**Search for a target formation energy among crystals of space group P4/mmm**

The formation energy of 13 crystals of space group P4/mmm is calculated one candidate at a time, with r2SCAN in VASP, until one comes within 0.1000 eV/atom of −2.6446 eV/atom.

The table below lists the mean nearest-neighbour distance of each candidate as obtained in earlier calculations.

| candidate | mean nearest-neighbour distance (Å) |
|---|---|
| TaCo2Ru | 2.6181 |
| Pt2SeO | 2.4433 |
| RbMg4As2P | 2.7636 |
| GaSb | 2.6956 |
| TaHO2 | 1.9087 |
| Ba2ScTaO6 | 2.1726 |
| BaMgSn2O6 | 2.1910 |
| Cs2AuPI6 | 3.0616 |
| MnFePd6 | 2.7245 |
| Zr3SiO8 | 2.1417 |
| NiMo | 2.6224 |
| HfTa2NbMo4 | 2.7958 |
| Sr2TiIrO6 | 2.1143 |

For crystals of space group P4/mmm, a larger mean nearest-neighbour distance has in earlier results usually been accompanied by a higher formation energy. The next candidate was selected accordingly. The search begins with MnFePd6, which gives −0.2733 eV/atom. The result lies above the target, so Sr2TiIrO6, whose mean nearest-neighbour distance is smaller at 2.1143 Å, is calculated next. It yields −2.6587 eV/atom. The calculation for Sr2TiIrO6 gives −2.6587 eV/atom, within the tolerance of the target. In total, two runs were made.